Finding the biaxial strain in the (0001) plane that gives Ni3Sn2S2 (R-3m) a chosen phonon-limited resistivity at 300 K

This section looks for the biaxial strain in the (0001) plane at which Ni3Sn2S2 (R-3m) has a phonon-limited resistivity at 300 K of 41.4 μΩ cm. A deviation of 0.4 μΩ cm is allowed. The calculations use PBEsol in the unnamed plane-wave code. We were limited to runs at -0.75, 0, +0.75 and +1.5 %.

I started at +1.5 %. This gives 48.3 μΩ cm. A value above the target at the end of the range leaves only one direction open. The run with +0.75 % comes next and gives 45.2 μΩ cm. I drew a straight line through the last two results. It meets the target at about -0.17 %. The nearest setting is 0 %, which gives 42.7 μΩ cm. The value moved toward the target, but it did not reach it. So I went further, to -0.75 %. The result is 41.3 μΩ cm. The result matches 41.4 μΩ cm within the tolerance. So the search stops after four runs.

The table below lists all runs described above, in the order they were made.

| strain (%) | resistivity from phonons at 300 K (μΩ cm) |
|---|---|
| 1.5 | 48.3 |
| 0.75 | 45.2 |
| 0 | 42.7 |
| -0.75 | 41.3 |